### Electron affinity of AlN (zinc blende) as a function of thickness of a film with (110) faces

The aim was to find the thickness of a film with (110) faces at which the electron affinity of AlN (zinc blende) reached 3.09 eV, within 0.02 eV. This was answered with LDA calculations in the unnamed plane-wave code. Only the settings 4.6, 9.2, 13.8 and 18.5 Å were available for the runs.

The search began at 13.8 Å, which gave 3.15 eV.

The result exceeded the target, but a single run gave no direction. A second run at 4.6 Å gave 3.76 eV.

The step had led away from the target, and a run on the other side at 18.5 Å gave 3.09 eV.

That met the target of 3.09 eV within the tolerance, so the search stopped.